**Co5Cu2Ag (Pm): finding the biaxial strain in the (100) plane that gives a target volume per atom**

The question addressed by these PBE calculations in VASP is at which biaxial strain in the (100) plane the volume per atom of Co5Cu2Ag (Pm) equals 12.285 Å³, within a tolerance of 0.020 Å³. Only the settings -0.8, 0, +0.8 and +1.6 % were available for the runs.

At 0 %, the first calculation gives a value of 12.068 Å³. At this point the result is too low. It is known that stretching a crystal usually gives it more volume. This points the search toward +0.8 %, where the value is 12.172 Å³. According to a straight line through the previous two runs, the target lies at about +1.67 %. At +1.6 %, the setting closest to this, the calculation gives 12.277 Å³. Since this falls within the tolerance, the search is finished.